We wish to know the pressure at which the density of Rb4MoPbCl12 (R-3m) comes to 3.89 g/cm³, give or take 0.03 g/cm³. Calculations with PBEsol, carried out in the unnamed code, will settle the question. The settings at which a run can be made are 0, 1, 2 and 4 GPa, and none besides.

The opening run is made at 0 GPa, and it returns 3.49 g/cm³. Our value is too low at this stage. Since pressure raises the density, the next setting to try is 1 GPa, and it gives 3.71 g/cm³. Drawing a straight line through the two most recent results, we expect the target near 1.8 GPa. We therefore run at 2 GPa, the closest setting to hand, and obtain 3.87 g/cm³. This meets the target of 3.89 g/cm³ within the tolerance, and the search ends after three runs.